The question was which of 9 crystals that contain barium would reach a band gap of 3.1 eV, to within 0.1 eV. To answer it, the band gap was calculated for one candidate after another with LDA (VWN), using FLEUR MaX-R8.1. The crystal structures used here had been relaxed beforehand with PBEsol.

The following table lists the candidates with their mean atomic mass, which did not need to be calculated.

```
candidate                  mean atomic mass (u)
KBa2BrO6 (Fm-3m)                           49.0
BaAgSF (P4/nmm)                            74.1
BaCdCuPd (F-43m)                          104.9
BaCd2As2 (P-3m1)                          102.4
BaRuO3 (cubic perovskite)                  57.3
Ba2TiRuO6 (Fm-3m)                          52.0
BaCaZr2O6 (Amm2)                           45.6
BaPd2Bi2 (P4/mmm)                         153.6
BaInBi (P6_3/mmc)                         153.7
```

The choice was guided by earlier results for crystals that contain barium, in which a higher mean atomic mass was mostly found together with a smaller band gap.

1. The first calculation was for BaCaZr2O6 (Amm2), and the result was 3.3 eV.
2. Because the result was too high, the search turned to a higher mean atomic mass. Ba2TiRuO6, with a mean atomic mass of 52.0 u, gave 0.0 eV.
3. To bring the value up, a candidate with a lower mean atomic mass was needed. The choice was KBa2BrO6, at 49.0 u, and its result was 1.5 eV.

In total, three runs were made. Judging from the results and the rule used for the search, the mean atomic mass of the wanted crystal was expected to lie between 45.6 u and 49.0 u. None of the remaining candidates had a mean atomic mass in this range, so the search ended there. The closest value had been 3.3 eV, obtained for BaCaZr2O6 (Amm2).